Task: find which of 11 crystals of space group P-3m1 has an effective hole mass of 0.372 mₑ, within 0.050 mₑ. Effective hole mass is calculated one candidate at a time with r2SCAN+rVV10 in VASP. Earlier calculations provide the following band gaps for the candidates.

| candidate | band gap (eV) |
|---|---|
| Ce2TiO6 | 1.251 |
| LaYAl2O6 | 4.115 |
| In2Ge2S5 | 0.525 |
| Lu2Ge2O5 | 0.732 |
| Sc2Ge2Te5 | 0.776 |
| Sc4GeTe7 | 0.668 |
| PtSnS4 | 1.072 |
| Ga2Ge2O5 | 0.666 |
| GeAs4Te6S | 0.402 |
| GaInS2 | 1.499 |
| K2Al2Sb2O7 | 3.716 |

Among crystals of space group P-3m1, a larger band gap has mostly gone with a larger effective hole mass in earlier results. The search uses this to choose candidates.

LaYAl2O6 is calculated first and gives 1.757 mₑ.

GaInS2 follows, chosen for its smaller band gap of 1.499 eV. Result: 0.403 mₑ.

The result lies within the tolerance, so the search stops at this crystal.